At which pressure does the lattice parameter a of K4PbO4 (P-1) reach 6.4810 Å, within 0.0030 Å? Calculations with PBEsol in Quantum ESPRESSO answer this question. Only the following settings are available for the runs: 0, 0.5, 1 and 1.5 GPa.

The first run, at 0 GPa, gives 6.5255 Å.

So far the value is too high. Since pressure usually shortens the lattice parameters, the next setting lies on the side that corrects this, and 1 GPa gives 6.4810 Å.

Since the result falls within the tolerance of the target, the search ends.